**The density of crystals that contain hydrogen: a search for a set value**

We look for a density of 4.121 g/cm³, within 0.300 g/cm³, among 10 crystals that contain hydrogen. Each candidate is calculated separately. The method is PBEsol, the program VASP 6.6.1.

The table gives the known mean atomic mass of each candidate.

```
candidate  structure  mean atomic mass (u)
H7C2SN            Cc                  7.01
H2CI2           Fmm2                 53.57
Mn3SnH         Pm-3m                 56.91
LiH3O2          Imm2                  6.99
TmH        rock salt                 84.97
ScTlH6          R-3m                 31.92
SrSiH6         Fm-3m                 15.22
CsH            P2_13                 66.96
NaH        CsCl type                 12.00
K8Pt4H            Pm                 84.16
```

We choose the next candidate with a rule from earlier results. For crystals that contain hydrogen, the density is mostly higher when the mean atomic mass is higher.

1. We start with NaH. The result is 1.580 g/cm³.
2. This is too low. So we pick a crystal with a higher mean atomic mass: H2CI2, with 53.57 u. It gives 4.132 g/cm³.

This is the crystal we want. It took two runs to find it.